# Screening crystals that contain germanium for a target exciton binding energy

Which of 11 crystals that contain germanium has an exciton binding energy of 0.712 eV, within 0.040 eV? We calculate the exciton binding energy one candidate at a time with HSE06+BSE in VASP 6.6.1. Before these calculations, each structure was relaxed with HSE06.

Earlier calculations give the refractive index at 589 nm with excitons of each candidate:

| candidate | refractive index at 589 nm, with excitons |
|---|---|
| GeO2 (P4_12_12) | 1.765 |
| BaGeF6 (R-3m) | 1.562 |
| TiZn2GeO6 (R3) | 2.229 |
| ZrGeO4 (I4_1/a) | 2.189 |
| ZrHfSiGeO8 (I-4m2) | 2.048 |
| SiGeO4 (I-4) | 1.644 |
| GeS2 (I-42d) | 2.561 |
| Zr2SiGeO8 (I-4m2) | 2.069 |
| Sc2GeSnO7 (Cm) | 1.986 |
| GeO2 (I-42d) | 1.686 |
| TiGeO4 (I-4m2) | 2.292 |

Earlier results for crystals that contain germanium show that a higher refractive index at 589 nm with excitons mostly goes with a smaller exciton binding energy, which guides the choice.

1. First, GeO2 (I-42d) is calculated: 1.328 eV.
2. Too high. A higher refractive index at 589 nm with excitons is needed, so ZrHfSiGeO8 (refractive index at 589 nm with excitons 2.048) is calculated, giving 0.684 eV.

The search stops here: this is the crystal sought.